It was to be found at which biaxial strain in its plane the maximum atomic spin moment of NbCrTe4 (single layer) comes to 3.02 μB, within 0.01 μB. For this, calculations were run with PBE in SIESTA. Runs can only be carried out at the following settings: 0, +1, +2 and +4 %.

First, a run at 0 % was made, giving 2.93 μB. Since the first run already used an extreme setting and its value came out too low, the search could only continue in one direction. The next run was made at +1 %, which gave 2.97 μB. A straight line through the last two runs reaches the target at about +2.2 %. The nearest available setting, +2 %, was run next and gave 3.02 μB. This agrees with the target of 3.02 μB within the tolerance. In total, three runs were made.